Out of 10 crystals of space group R3m, I looked for one with an effective electron mass of 0.123 mₑ, within 0.020 mₑ. Each candidate was calculated in turn using rev-vdW-DF2 in CP2K 2026.2.

Earlier calculations give the minimum direct gap for every candidate, as shown in the following table.

```
candidate   minimum direct gap (eV)
GeSnTeSe                      0.403
Ge4SnTe4S                     0.624
Si3Ge7                        0.309
ZnPb3Se3S                     1.293
GeSb2Te3Se                    0.462
SiSnP2                        1.244
ScSbTeSe2                     0.711
ScGaO3                        1.914
LuGaO3                        1.202
InBN2                         0.333
```

In earlier results for crystals of space group R3m, the minimum direct gap and the effective electron mass mostly rise together, with a larger minimum direct gap going with a larger effective electron mass, and this guided the choice.

The calculation for ScSbTeSe2, the first candidate, gives 0.752 mₑ. Since the result is too high, I moved to Si3Ge7, whose minimum direct gap is smaller at 0.309 eV, and this gives 0.028 mₑ. A linear estimate based on the last two results suggests a minimum direct gap of about 0.362 eV. Of the remaining crystals, InBN2 (0.333 eV) lies nearest to this, and its result is 0.110 mₑ. The result is within the tolerance of the target, which means this is the crystal being looked for. The search took three runs.